To find the pressure at which CsCl (CsCl type) had a static permittivity of 6.07, within 0.08, a series of PBEsol calculations was run in Quantum ESPRESSO. Only the settings 0, 1.5, 3, 4.5 and 6 GPa were available for the runs.

Starting at 0 GPa, the first result was 8.42. Since the first run was at the limit of the range and gave too high a value, every remaining candidate lay on one side of it. The following run used 1.5 GPa and returned 7.12. A linear estimate from the last two runs put the target at about 2.7 GPa, so the next run was made at the nearest available setting, 3 GPa. It gave 6.54. A straight line through the last two runs reached the target at about 4.2 GPa. The nearest available setting was 4.5 GPa, which gave 6.22. That step moved towards the target without reaching it, and a run further on, at 6 GPa, gave 6.03. That value was close enough to 6.07, and no further runs were made. In total the search took five runs. Between the runs, an interpolation gave about 5.68 GPa as the setting for exactly 6.07.